## Progress report: searching crystals of space group Pmm2 for a given Debye temperature

Among 10 crystals of space group Pmm2, I am looking for one with a Debye temperature of 355.1 K, within 10.0 K. I calculate the Debye temperature one candidate at a time with PET-OMat-S in UPET.

I start from earlier calculations, which give the mean nearest-neighbour distance for every candidate:

<table>
<tr><th>candidate</th><th>mean nearest-neighbour distance (Å)</th></tr>
<tr><td>GaCu6Bi</td><td>2.572</td></tr>
<tr><td>FeCuAuPt</td><td>2.669</td></tr>
<tr><td>Nb3VP4</td><td>2.488</td></tr>
<tr><td>Al4In4Sb5As3</td><td>2.659</td></tr>
<tr><td>InCu6Bi</td><td>2.604</td></tr>
<tr><td>AlCu6Bi</td><td>2.562</td></tr>
<tr><td>ZrNbCN</td><td>2.246</td></tr>
<tr><td>Zn2Cd2Te3Se</td><td>2.651</td></tr>
<tr><td>AlGaBiP</td><td>2.523</td></tr>
<tr><td>InNiCuSn</td><td>2.635</td></tr>
</table>

Earlier results for crystals of space group Pmm2 show that those with a larger mean nearest-neighbour distance mostly have a lower Debye temperature, and I used this to guide my choice.

The first calculation, for InNiCuSn, gives 207.3 K.

Since the result is too low, I moved to AlGaBiP, whose mean nearest-neighbour distance is smaller at 2.523 Å. The result is 268.0 K.

The value is too low. So the next pick is Nb3VP4, whose mean nearest-neighbour distance is smaller, at 2.488 Å. It gives 568.4 K.

After three runs, I have not found the crystal I was looking for. From the results so far and the rule behind the search, it should have a mean nearest-neighbour distance between 2.488 Å and 2.523 Å, but none of the candidates I have not yet tried falls in that range. The closest result was that of AlGaBiP, at 268.0 K.